### Finding a suitable surface energy among films that contain cobalt

This page records a search among 10 films that contain cobalt for a surface energy of 1.784 J/m² (tolerance 0.060 J/m²). Each candidate was calculated individually with PBEsol as implemented in VASP. The table below gives, for each candidate, the mean nearest-neighbour distance obtained in earlier calculations.

```
candidate,crystal structure,film,mean nearest-neighbour distance (Å)
CoSb2(001),P2_1/c,5.8 Å,2.427
Mn2CoPd(110),P4/mmm,4.1 Å,2.436
Co2PtSi6(001),Immm,5.7 Å,2.278
Cs2ScCoBr6(10-10),P-3m1,13.1 Å,2.806
AlCo(110),CsCl type,6.0 Å,2.415
Co3Mo(0001),P6_3/mmc,8.1 Å,2.425
AlCo2Ir(010),Immm,6.1 Å,2.425
Ti2CoAuGe2(100),Pmn2_1,7.6 Å,2.421
Al6CoCu2Ag(11-20),P3m1,4.1 Å,2.445
ZrCo2Sn(110),Heusler,6.6 Å,2.571
```

Within films that contain cobalt, the mean nearest-neighbour distance and the surface energy have mostly moved in opposite directions in earlier results, those with a larger mean nearest-neighbour distance having a lower surface energy. The next candidate is chosen accordingly.

The first candidate is Cs2ScCoBr6(10-10), whose surface energy comes out as 0.102 J/m².

The next candidate is ZrCo2Sn(110), selected for its smaller mean nearest-neighbour distance of 2.571 Å, since the previous value was too low. Its result is 1.772 J/m².

The result falls within the tolerance, so this crystal is the one that was looked for, and the search ends after two runs.